Aim: find which of 11 crystals that contain silicon has a band gap of 6.4 eV, within 0.3 eV. The band gap is calculated with r2SCAN in the unnamed code, one candidate at a time. The candidates, with their known mean atomic mass:

```
candidate,structure,mean atomic mass (u)
CoSi2,fluorite,38
HfSi2,Cmcm,78
SiO2,R-3m,20
SiC,Cmm2,20
SiC,zinc blende,20
SiO2,fluorite,20
SiO2,Ia-3d,20
ZrSi3O8,Pmm2,25
TiSi3,Cmmm,33
SiTe2,CdI2 type,94
NiSi,Pnma,43
```

For crystals that contain silicon, earlier results link mean atomic mass and band gap. A higher mean atomic mass mostly comes with a smaller band gap. The choice below follows this. SiTe2 is calculated first. The band gap is 0.0 eV. Below the target. Next candidate: TiSi3, with a lower mean atomic mass of 33 u. Result: 0.0 eV. The last result is too low, so the search moves to a lower mean atomic mass. SiO2 (R-3m) (20 u) gives 6.6 eV. SiO2 (R-3m) gives 6.6 eV. This meets the target of 6.4 eV, after three runs.